At which shear strain between [001] and [110] does the mean nearest-neighbour distance of SrCd (CsCl type) reach 3.484 Å, within 0.003 Å? To answer this, calculations with r2SCAN in the unnamed code are run at several settings. Runs can be made at 0, +1.12, +2.25 and +3.38 %, but not at values in between or beyond these.

The search opens with a run at 0 %, and the result is 3.501 Å. An extreme setting was used for the first run, and the value it produced is too high. This leaves settings on one side only, and the natural next step is +2.25 %. That run gives 3.464 Å. The linear estimate based on the two most recent runs is about +1.0 %. Since +1.12 % is the nearest setting available, we calculate there and find 3.483 Å. Since this is within the tolerance, no further runs are needed, and the search ends after three runs.

The runs described above are gathered in the table that follows, arranged in the order in which they were performed.

```
strain (%),mean nearest-neighbour distance (Å)
0,3.501
2.25,3.464
1.12,3.483
```